### Searching crystals that contain barium for a wanted minimum direct gap

Here we ask which of 12 crystals that contain barium comes within 0.20 eV of a minimum direct gap of 4.43 eV. Calculations with WC in Elk are run for one candidate after another. All calculations start from crystal structures relaxed with PBEsol.

We already know the mean atomic mass of all candidates, as the following table shows.

| candidate | mean atomic mass (u) |
|---|---|
| Ba2AsCl (R-3m) | 96 |
| BaO (rock salt) | 77 |
| Ba2TiSnO6 (Fm-3m) | 54 |
| Ba2NCl (R-3m) | 81 |
| KBaF3 (cubic perovskite) | 47 |
| BaSrTi2O6 (Imm2) | 42 |
| BaCaLi2Sb2 (P-3m1) | 72 |
| BaTiO3 (cubic perovskite) | 47 |
| BaLiBi (P-6m2) | 118 |
| BaLiF3 (cubic perovskite) | 40 |
| BaLiP (P-6m2) | 58 |
| BaSnO3 (cubic perovskite) | 61 |

When choosing among crystals that contain barium, it helps that a higher mean atomic mass has mostly gone with a smaller minimum direct gap in earlier results for such crystals. We let this guide the search. We begin with Ba2AsCl, which gives 0.98 eV. The value lies below the target, so we turn to Ba2TiSnO6, whose mean atomic mass of 54 u is lower. It comes out at 2.95 eV. We are too low, which points to a crystal with a lower mean atomic mass. With 40 u, BaLiF3 fits, and it gives 6.64 eV. We are too high, which points to a crystal with a higher mean atomic mass. With 47 u, KBaF3 fits, and it gives 4.50 eV. That makes this crystal the one we wanted, and the search is done.